## Finding the biaxial strain in the (100) plane that gives Hg4PbS5 (Imm2) the wanted volume per atom

To find the biaxial strain in the (100) plane that brings the volume per atom of Hg4PbS5 (Imm2) to 28.132 Å³, within a tolerance of 0.050 Å³, a sequence of PET-OMat-S calculations was run with UPET 0.3.1. Calculations are available only at -2, -1, 0, +1 and +2 %, so the answer has to be drawn from these settings.

Starting at 0 %, one obtains 28.657 Å³. The result so far was too high, and since stretching a crystal usually gives it more volume, the next run used −1 %, which gave 28.419 Å³.

On a linear estimate the target lies at about −2.2 %, and at −2 %, the nearest setting available, one obtains 28.164 Å³. As this result falls within the tolerance around the target of 28.132 Å³, the search stopped at this point.